Which of 12 crystals that contain gallium has a band gap of 2.6 eV, within 0.1 eV? To answer this, the band gap was calculated one candidate at a time using PBEsol in Quantum ESPRESSO 7.5. All calculations were done on structures that had previously been relaxed with PBE. The following table gives the mean atomic mass of each candidate, which was known before the search.

\begin{tabular}{lrr}
\hline
candidate & structure & mean atomic mass (u) \\
\hline
AlGaIn2S6 & Cm & 52 \\
Al3GaIn2N6 & P31m & 39 \\
Ga2AsN & P3m1 & 57 \\
Ga3SbAsP & Cm & 73 \\
V2GaN & P6\_3/mmc & 46 \\
YSc2GaN4 & R3m & 38 \\
GaInN2 & Cm & 53 \\
GaAlN2 & P-4m2 & 31 \\
BaLiGaF6 & P312 & 36 \\
GaInN2 & Pmc2\_1 & 53 \\
Ga3AlAs4 & P-43m & 67 \\
GaAu & Pnma & 133 \\
\hline
\end{tabular}

The choice of candidates was guided by earlier results for crystals that contain gallium, which show that those with a higher mean atomic mass mostly have a smaller band gap.

Starting with V2GaN, the band gap comes out as 0.0 eV.

As this is too low, a crystal with a lower mean atomic mass was needed, so GaAlN2 (mean atomic mass of 31 u) came next and gave 2.6 eV.

Since this result lies within the tolerance, this crystal is the one being looked for, and the search was complete after two runs.